What we want is the biaxial strain in its plane at which Zr2TeSe2S (single layer) has a mean nearest-neighbour distance of 2.6496 Å, give or take 0.0009 Å. To find it, we run PBEsol calculations in GPAW 26.7.0. Here the choice is fixed in advance: a run is possible at -1, 0, +1 and +2 % and at no other setting.

Starting with 0 %, the result is 2.6365 Å. So far the result is too low. We know that stretching a crystal usually moves its atoms apart. That points us to +1 %, which comes out at 2.6426 Å. Drawing a straight line through these two points, the target falls at roughly +2.1 %. We go to +2 %, the closest setting we can use, and get 2.6494 Å. Here the result is inside the tolerance, and the search is done after three runs.